The question addressed here is which of 11 crystals that contain selenium reaches an effective electron mass of 0.106 mₑ, allowing a deviation of 0.020 mₑ. Candidates were calculated singly with PBE in GPAW 26.7.0. For each candidate, the minimum direct gap has already been calculated. These values are collected below.

| candidate | structure | minimum direct gap (eV) |
|---|---|---|
| K5NaSe3 | P-62m | 1.190 |
| Zn2Cd4Te3Se3 | Cm | 0.467 |
| Zn4Te2SeS | Pm | 0.375 |
| NaYTeSe | R3m | 2.236 |
| Cs4SnPbSe6 | Cm | 1.087 |
| ZnBeTeSe | P3m1 | 1.200 |
| Na8SeS3 | Pm-3m | 2.317 |
| ZnCd3Te2Se2 | Cmm2 | 0.481 |
| Cd3SeS2 | P3m1 | 0.649 |
| MgCd2HgSe4 | Pmm2 | 0.492 |
| TeSe2 | P4_32_12 | 0.926 |

Earlier results for crystals that contain selenium show that those with a larger minimum direct gap mostly have a larger effective electron mass. This tendency guides the choice of the next candidate.

For TeSe2, the first candidate, the calculated effective electron mass is 0.230 mₑ. As the result exceeds the target, the search moves to a smaller minimum direct gap. The next candidate, MgCd2HgSe4 (0.492 eV), yields 0.066 mₑ. The last two results define a straight line. It reaches the target at a minimum direct gap of about 0.598 eV. Among those left, Cd3SeS2 is closest, at 0.649 eV, and gives 0.096 mₑ. The result falls within the tolerance, so this crystal is the one that was looked for, and the search ends after three runs.